Using PBE in VASP, we work through 10 crystals that contain niobium, one at a time, in search of a volume per atom of 26.04 Å³ within 0.50 Å³. The table below lists the known mean atomic mass of every candidate.

| candidate | structure | mean atomic mass (u) |
|---|---|---|
| ZrNb2C3 | P6/mmm | 52.18 |
| LaNbF3 | cubic perovskite | 57.76 |
| Nb2MoTe6 | P-3m1 | 116.37 |
| Nb3C2 | P6/mmm | 60.55 |
| NbBr3 | P4/mmm | 83.15 |
| Hf3NbO | R-3m | 128.88 |
| NbCu | rock salt | 78.23 |
| Nb2O | Pn-3m | 67.27 |
| NbCu2 | fluorite | 73.33 |
| NbAs | rock salt | 83.91 |

The choice follows a trend from earlier results for crystals that contain niobium: where the mean atomic mass is higher, the volume per atom is mostly larger as well.

The search starts at ZrNb2C3, whose volume per atom is 13.09 Å³. To bring the result up, we take a crystal with a higher mean atomic mass, namely NbAs at 83.91 u. Its result is 18.41 Å³. The result is too low. A higher mean atomic mass points to Nb2MoTe6, with 116.37 u, and the calculation gives 28.14 Å³. None of the untried candidates has a mean atomic mass between 83.91 u and 116.37 u, the range in which the results so far and the search rule place the wanted crystal. The search therefore ends after three runs without finding it. The closest value belongs to Nb2MoTe6, at 28.14 Å³.